The aim is to find the strain along [110] under uniaxial stress at which the minimum direct gap of Cu2HgI4 (I-42m) comes to 1.597 eV, within 0.007 eV. Calculations with HSE06 in VASP are used for this. Before these calculations, the structures were relaxed with PBE, which is not the method used here. Runs can be carried out at the following settings only: -2.4, -1.2, 0, +1.2 and +2.4 %.

The initial run at 0 % gives a value of 1.696 eV. Too high. With one run only, the direction is unclear, and a second run at -1.2 % is made. It yields 1.647 eV.

Drawing a straight line through the last two results places the target at about -2.4 %. The run is made at -2.4 %, the nearest setting, and gives 1.598 eV. The result lies within the tolerance of the target value, so the search is complete after three runs.